Which of 11 crystals of space group I-4m2 that contain sulfur gives an effective electron mass of 0.237 mₑ? We accept results within 0.007 mₑ. Calculations use PBEsol in VASP 6.6.1, one candidate at a time. The table below shows the band gap for each candidate. These values come from earlier calculations.

| candidate | band gap (eV) |
|---|---|
| Zn4CdS5 | 1.7 |
| Mg3Se2S | 2.7 |
| MgZn2S3 | 2.4 |
| MgHg2S3 | 0.5 |
| Mg2MnS3 | 1.9 |
| Zn8Te4SeS3 | 0.9 |
| Mg2HgSe2S | 1.0 |
| Zn2Cd3TeS4 | 0.4 |
| Cd2PbS3 | 1.2 |
| MgCd2S3 | 1.6 |
| Zn5SeS4 | 1.8 |

Among crystals of space group I-4m2 that contain sulfur, a larger band gap mostly goes with a larger effective electron mass. This comes from earlier results. It helps us pick the next candidate.

The first candidate is Zn8Te4SeS3. Its effective electron mass comes out as 0.113 mₑ. The result is below the target. The next candidate should have a larger band gap. We take Mg2HgSe2S, whose band gap is 1.0 eV, and get 0.127 mₑ. Below target. The next choice is Cd2PbS3, with a larger band gap of 1.2 eV. Its result is 0.287 mₑ. Status: finished, no crystal found. From the results and the search rule, the wanted crystal would need a band gap from 1.0 eV to 1.2 eV. No remaining candidate has a band gap in that span. The closest value was the one for Cd2PbS3, at 0.287 mₑ.